# Selecting one of the crystals that contain selenium by its minimum direct gap

I want to find which of the 10 crystals that contain selenium reaches a minimum direct gap of 1.12 eV, within 0.09 eV. To answer this I calculate one candidate at a time with LDA in FLEUR. The geometries come from an earlier relaxation with r2SCAN+D3(BJ). Known values of the mean atomic mass for all candidates:

| candidate | mean atomic mass (u) |
|---|---|
| W4Se5S3 (P3m1) | 102.2 |
| BeSe (NiAs type) | 44.0 |
| ZrSe2 (P2_1/c) | 83.1 |
| InSe (R3m) | 96.9 |
| Sn3Se4S2 (P-3m1) | 81.8 |
| Mo2SeS3 (P2_1/m) | 61.2 |
| In2SeS (Cm) | 85.2 |
| Bi2Te2Se (R-3m) | 150.4 |
| BeSe (wurtzite) | 44.0 |
| HfSe2 (CdI2 type) | 112.1 |

Earlier results for crystals that contain selenium show that those with a higher mean atomic mass mostly have a smaller minimum direct gap. This relation guides the choice among the candidates. The first candidate is ZrSe2, with a minimum direct gap of 0.65 eV. The value lies below the target, which points to a lower mean atomic mass. The next candidate is Mo2SeS3, with 61.2 u, and it yields 1.37 eV. That is too high, so the next candidate should have a higher mean atomic mass. I chose Sn3Se4S2, whose mean atomic mass is 81.8 u. It gives 0.80 eV. Result: no match. Based on the results so far and the search rule, the crystal I am looking for should have a mean atomic mass between 61.2 u and 81.8 u, but none of the untried candidates falls in that range. The closest was Mo2SeS3, at 1.37 eV. Total effort: three runs.